### Tuning the mean nearest-neighbour distance of GeTe4C (C2) by pressure

Calculations with PBE in VASP 6.6.1 are used to find the pressure that gives GeTe4C (C2) a mean nearest-neighbour distance of 2.3069 Å, with a tolerance of 0.0020 Å. Runs are available at 0, 1, 2 and 3 GPa and at no intermediate or further settings.

Starting at 0 GPa, the calculated value is 2.3355 Å. So far the result is too high. From physics, pressure usually brings the atoms closer together. Accordingly, 1 GPa was run next, and it gave 2.3318 Å.

The last step went in the right direction but not far enough, so the next run is at 2 GPa. It gives 2.3065 Å. This meets the target within the tolerance. The search stops here, with three runs made in total.